The search covers 15 films that contain aluminium and seeks a band gap of 4.863 eV, within 0.100 eV. The band gap of each candidate is calculated separately with PBEsol in VASP 6.6.1.

For each candidate, the mean nearest-neighbour distance is known from earlier calculations and is given below.

| candidate | crystal structure | film | mean nearest-neighbour distance (Å) |
|---|---|---|---|
| Sc2AlGaN4(11-20) | P3m1 | 5.0 Å | 1.9206 |
| AlWN2(11-20) | P3m1 | 8.9 Å | 1.8794 |
| AlInP2(11-20) | R3m | 6.0 Å | 2.3881 |
| Al7Co(110) | P2/m | 12.1 Å | 2.5669 |
| Al2O3(0001) | – | 11 Å, Al at the surface | 1.8116 |
| Ti2Al3Si(010) | – | 12 Å, Si at the surface | 2.7149 |
| TiAlCo(001) | – | 8 Å, Ti at the surface | 2.5064 |
| AlGaO3(10-11) | R-3 | 4.0 Å | 1.8330 |
| AlInSbP(11-20) | P3m1 | 4.2 Å | 2.4335 |
| Al2In3Ni5(10-10) | – | 8 Å, Al at the surface | 2.5144 |
| Li9Al4(001) | P-1 | 5.1 Å | 2.6764 |
| Al2In2As3P(010) | Cm | 8.2 Å | 2.4458 |
| Al2InP3(11-20) | P3m1 | 4.0 Å | 2.3319 |
| Al3Cu2Ir(100) | Cmmm | 8.4 Å | 2.5354 |
| ZnAlPS(11-20) | R3m | 9.6 Å | 2.2947 |

Among films that contain aluminium, a larger mean nearest-neighbour distance mostly goes with a smaller value of band gap, according to earlier results. The search makes use of this.

The calculation for Al2In3Ni5(10-10), taken first, yields 0.000 eV. This result is too low, so the next candidate has a smaller mean nearest-neighbour distance: Al2O3(0001), with 1.8116 Å. It gives 4.876 eV. This crystal matches the target 4.863 eV, so the search stops here after two runs.